Which of 11 crystals that contain calcium has a volume per atom of 18.7 Å³, within a tolerance of 0.4 Å³? To answer this, the volume per atom of individual candidates is calculated in turn with SevenNet-0 in SevenNet. The table below gives the mean atomic mass of the candidates, known before the search begins.

| candidate | structure | mean atomic mass (u) |
|---|---|---|
| CaCuP | P6_3/mmc | 45 |
| CaLi4CdSi2 | R-3m | 30 |
| CaSiSnO5 | C2/c | 33 |
| CaMgO2 | R-3m | 24 |
| Sr3CaHF7 | Amm2 | 36 |
| CaCuAuSn2 | P1 | 108 |
| SrCa3Zn2N4 | Amm2 | 39 |
| CaTiBePb2 | P4/nmm | 102 |
| CaCu2Sn2 | Cmcm | 81 |
| Sr2CaTi2O7 | I4mm | 35 |
| CaFePb2O4 | Pmmm | 72 |

Among crystals that contain calcium, a higher mean atomic mass has generally been found to accompany a larger volume per atom in earlier results. The selection of candidates is guided accordingly.

For SrCa3Zn2N4, the first crystal considered, the volume per atom comes out as 17.2 Å³. Since the result falls short of the target, the next candidate is chosen with a higher mean atomic mass. This is CaCuP, with a mean atomic mass of 45 u, and its calculation yields 18.6 Å³. The result matches the target of 18.7 Å³ within the tolerance, so this crystal is identified as the one sought.